The aim is to determine at which biaxial strain in the (001) plane the mean nearest-neighbour distance of ZrHfCo4Si4 (Cmmm) reaches 2.3874 Å, within 0.0020 Å. This is addressed with calculations at the PET-OMat-S level in UPET 0.3.1. Calculations are available only at -1.5, 0, +1.5 and +3 %.

A first calculation at 0 % yields 2.3688 Å.

So far the result is too low. It is known that stretching a crystal usually moves its atoms apart. The search therefore moves to +3 %, and the result there is 2.3881 Å.

This lies within the tolerance, and no further runs are required.